Band gap of Ga2TeSe (R3m) as a function of number of layers

Target: band gap of Ga2TeSe (R3m) equal to 1.23 eV ± 0.04 eV, varying the number of layers. Method: PBE+D3(BJ), run in VASP. The set of permitted settings is restricted to 1, 2, 3 and 4 layers.

The first run, at 2 layers, gives 0.94 eV. Result below target, direction unknown. Second run at 4 layers: 0.38 eV. Because the last step increased the distance to the target, the next run is made on the other side, at 1 layer. It yields 1.24 eV. The tolerance is met, and no further runs are needed. The search took three runs.